**The thickness of a film with (11-20) faces at which MoN (WC type) reaches a target mean nearest-neighbour distance**

For MoN (WC type), we search for the thickness of a film with (11-20) faces that gives a mean nearest-neighbour distance of 2.1254 Å within 0.0030 Å. The calculations use PBEsol in the unnamed code. The available settings are 4.3, 7.1, 10 and 12.8 Å, and no others.

The search begins at 10 Å, where the result is 2.1172 Å.

To find the direction from a value that is too low, we add a run at 4.3 Å, which yields 2.0727 Å.

This moves away from the target, so the next run lies on the other side, at 12.8 Å. It gives 2.1259 Å.

This lies within the tolerance of the target, so the search ends.